In this example, the question is which of 14 crystals that contain oxygen has a minimum direct gap of 2.5 eV, within 0.1 eV. We calculate the minimum direct gap for one candidate at a time, using G0W0@PBEsol in VASP. For the geometry, the structures were taken as relaxed earlier with PBE+D3(BJ). As a starting point, the known mean atomic mass of every candidate is listed in the table below.

```
candidate  structure  mean atomic mass (u)
BiClO         P4/nmm                  86.8
MgGeO3          P4mm                  29.0
SnSO           P-4m2                  55.6
BiIO          P4/nmm                 117.3
Sb2IBrO2        P4mm                  80.4
LiAsO3           R3m                  26.0
MgHfO3          P4mm                  50.2
HfSO           P-4m2                  75.5
MgTiO3          P4mm                  24.0
Bi2IBrO2        P4mm                 109.5
ZrSO           P-4m2                  46.4
LiHO          P2_1/m                   8.0
SnO2       CdI2 type                  50.2
YBiTeO2         I4mm                  91.5
```

Among crystals that contain oxygen, those with a higher mean atomic mass have mostly shown a smaller minimum direct gap in earlier results. That rule guides the choice here.

First on the list is LiAsO3, which gives a minimum direct gap of 3.3 eV. That is too high, so next is a crystal with a higher mean atomic mass: ZrSO, at 46.4 u. It gives 2.4 eV. This crystal matches the target, which ends the search after two runs.